The aim here is to find the share of Nb replaced by Ta at which Nb4As3P (C2) has a density of 8.7 g/cm³, to within 0.2 g/cm³. The runs were done with PET-MAD-S 1.6 in UPET. Bear in mind that we can only look at 0, 25, 50, 75 and 100 %, since those are the settings for which runs can be done here.

A first calculation at 100 % yields 12.0 g/cm³. The first run sat at one end of the available settings and its value came out too high. That leaves only the settings on one side, so the next run uses 50 %, which gives 9.8 g/cm³. A straight line through the last two runs reaches the target at about 25 %. The nearest available setting is 25 %, which gives 8.7 g/cm³. That meets the target within the tolerance, which ends the search after three runs.